**Selecting a crystal by density from a set of crystals of two elements**

In this exercise we search among 11 crystals of two elements for one whose density is 6.00 g/cm³ within 0.20 g/cm³. Each candidate is calculated in turn with WC in SIESTA. We begin with the mean atomic mass, already known for each candidate and collected in the table.

| candidate | mean atomic mass (u) |
|---|---|
| Ga2Pt (antifluorite) | 111.51 |
| Al5W (P6_322) | 53.12 |
| Li2S (P6_3/mmc) | 15.31 |
| PtTe (P4_2/mmc) | 161.34 |
| Ge3N4 (Fd-3m) | 39.13 |
| LiIn (Fd-3m) | 60.88 |
| MgAg3 (Cu3Au type) | 86.98 |
| BaO (rock salt) | 76.66 |
| Co7Si4 (P-6m2) | 47.72 |
| NbW (CsCl type) | 138.37 |
| HgS (P6_3mc) | 116.33 |

To guide the choice, we use what earlier results for crystals of two elements show, namely that a higher mean atomic mass usually comes with a higher density.

1. We start with LiIn, for which the calculation gives 5.08 g/cm³.
2. Since the result is too low, we choose MgAg3, whose mean atomic mass of 86.98 u is higher. The calculation gives 8.37 g/cm³.
3. If the last two results are joined by a straight line, the target falls at a mean atomic mass of about 68.18 u. The remaining candidate closest to this is BaO, with 76.66 u, and we find 6.09 g/cm³.

We have therefore found the crystal we were looking for, after three runs in total.